To find the share of Se replaced by S that gives ZrHf2Se6 (single layer) a mean nearest-neighbour distance of 2.657 Å (within 0.006 Å), we ran a series of PET-OMAD-S calculations in UPET 0.3.1. Only the settings 0, 33.3, 66.7, 83.3 and 100 % can be used here, so any value in between has to be judged from these runs.

We start at 83.3 %. This gives 2.540 Å.

That is too low, and a single run does not tell us which way to move. A second run at 100 % gives 2.530 Å.

That moved away from the target. We switch to the other side and run at 33.3 %, which gives 2.583 Å.

Since the last step moved toward the target without reaching it, we go further, to 0 %, and obtain 2.658 Å.

That meets the target within the tolerance, which ends the search after four runs.

For reference, interpolating between the runs puts exactly 2.657 Å at about 0.4 %.